Which pressure brings the mean nearest-neighbour distance of CdS (wurtzite) to 2.468 Å, within 0.003 Å, was established by successive PBEsol calculations with GPAW. Calculations are available only at 0, 1.5, 3, 4.5 and 6 GPa, so the search is confined to these settings.

The search begins at 0 GPa, where the value is 2.518 Å. It is known that pressure usually brings the atoms closer together. As the result so far was too high, the search continued with 1.5 GPa, yielding 2.499 Å.

A straight line through the last two results reaches the target at about 3.9 GPa. The nearest available setting is 4.5 GPa, which gives 2.466 Å. This lies within the tolerance, and the search ended there.

In the table below, the runs described above appear in the sequence in which they were performed.

```json
[
  {"pressure (GPa)": 0, "mean nearest-neighbour distance (Å)": 2.518},
  {"pressure (GPa)": 1.5, "mean nearest-neighbour distance (Å)": 2.499},
  {"pressure (GPa)": 4.5, "mean nearest-neighbour distance (Å)": 2.466}
]
```